### Protocol: setting the shortest interatomic distance of MoTe2 (P6_3/mmc) through the biaxial strain in the plane normal to [001]

The question here is which biaxial strain in the plane normal to [001] gives MoTe2 (P6_3/mmc) a shortest interatomic distance of 2.724 Å, to within 0.001 Å. Calculations with PBE+D3(BJ), run in the unnamed code, are used to answer it. Calculations are available only at the following settings: 0, +0.6, +1.2, +1.8, +2.4 and +3 %.

A first calculation at +3 % returns 2.736 Å. The present result is too high, and stretching a crystal usually moves its atoms apart. This points to +1.8 % as the next setting. There the value comes out at 2.728 Å. From the last two results a linear estimate of +1.20 % follows. The nearest available setting to this is +1.2 %, which gives 2.724 Å. This value satisfies the tolerance, so the protocol stops at this point.